Question: which share of Sc replaced by Al brings the mean nearest-neighbour distance of Sc5InN6 (C2/m) to 2.1870 Å, within 0.0090 Å? We use vdW-DF-cx calculations in SIESTA 5.4.2 to find out. Only the settings 0, 20, 60, 80 and 100 % can be used for the runs.

Run 1 is at 60 %. We get 2.1199 Å. The result is below the target. To find the direction, we run at 0 %. This gives 2.2259 Å. A straight line through the last two runs reaches the target at about 22 %. The nearest available setting is 20 %. It gives 2.1907 Å. We are close enough to 2.1870 Å now, so we stop. In total we made three runs.

For reference, the table below lists the runs in the order in which they were carried out.

| share replaced (%) | mean nearest-neighbour distance (Å) |
|---|---|
| 60 | 2.1199 |
| 0 | 2.2259 |
| 20 | 2.1907 |